**Which of the crystals of three elements has the wanted effective hole mass**

Which of 12 crystals of three elements has an effective hole mass of 1.327 mₑ, within 0.090 mₑ? The effective hole mass is calculated with GLLB-SC in GPAW, one candidate at a time. The crystal structures were relaxed beforehand with HSE06, a different method from the one used for the values here. The following table collects the band gap of the candidates from earlier calculations.

| candidate | band gap (eV) |
|---|---|
| TaNbO5 (Cm) | 5.4 |
| GaCuS2 (I-42d) | 2.2 |
| Si3GeC2 (Cmc2_1) | 2.0 |
| ZnGeO3 (R-3) | 4.6 |
| ScCuSe2 (R-3m) | 2.3 |
| Al3InP4 (Amm2) | 2.5 |
| Al3BP4 (Amm2) | 1.7 |
| ZnGeP2 (P-4m2) | 0.6 |
| GaCuTe2 (I-42d) | 0.9 |
| CdSiAs2 (I-42d) | 1.3 |
| SnPb5Te6 (C2/m) | 1.0 |
| HfSiO4 (I4_1/amd) | 8.8 |

To choose among the candidates, we use what earlier results for crystals of three elements show: a larger band gap mostly comes with a larger effective hole mass.

The first calculation, for HfSiO4, gives an effective hole mass of 2.431 mₑ. That is too high, so the next candidate has a smaller band gap: TaNbO5, with 5.4 eV. It gives 1.354 mₑ. This is close enough to 1.327 mₑ, so this crystal is the answer to the search.